At which biaxial strain in the (100) plane does the density of TaVO5 (P2_1/m) reach 5.63 g/cm³, within 0.01 g/cm³? We answer this with PBE calculations in VASP 6.6.1. The accessible settings are restricted to -2, -1, 0, +1 and +2 %.

The first run, at −2 %, gives 5.68 g/cm³. Because stretching a crystal usually lowers its density, a value that is too high points to −1 %. It gives 5.63 g/cm³. This is within tolerance, and the search ends.